From a set of 10 films that contain yttrium, a crystal with a surface energy of 0.6 J/m² is sought, with a tolerance of 0.1 J/m². The surface energy is computed for one candidate at a time using LDA in the unnamed plane-wave code. Values of the mean nearest-neighbour distance from earlier calculations are available for each candidate and are shown in the table below.

```
candidate        crystal structure    film  mean nearest-neighbour distance (Å)
Y2ScInN4(11-20)               R-3m   6.7 Å                               2.1348
La2YScO6(010)                   Cm   7.5 Å                               2.1006
YBiTeO2(100)                  I4mm   3.9 Å                               2.2879
Y4Te4SeS(100)                 Imm2   4.4 Å                               2.8181
YP(001)                  rock salt  11.2 Å                               2.7428
LaYO3(001)                    C2/m  11.4 Å                               2.2459
YIr2Si2(100)                I4/mmm   6.0 Å                               2.4673
YB6(111)                     Pm-3m   9.3 Å                               1.7774
YSc2In2N5(010)                Imm2   4.6 Å                               2.2116
NaYAsBr(11-20)                 R3m  12.4 Å                               2.7629
```

Previous calculations on films that contain yttrium show a tendency for the surface energy to be lower when the mean nearest-neighbour distance is larger. This tendency informs the choice of the next candidate.

1. For NaYAsBr(11-20), the first crystal considered, the calculation gives 0.8 J/m².
2. This is too high, so a crystal with a larger mean nearest-neighbour distance is chosen next: Y4Te4SeS(100), with a mean nearest-neighbour distance of 2.8181 Å. It gives 0.7 J/m².

This crystal is therefore the one sought, and the search ends after two runs.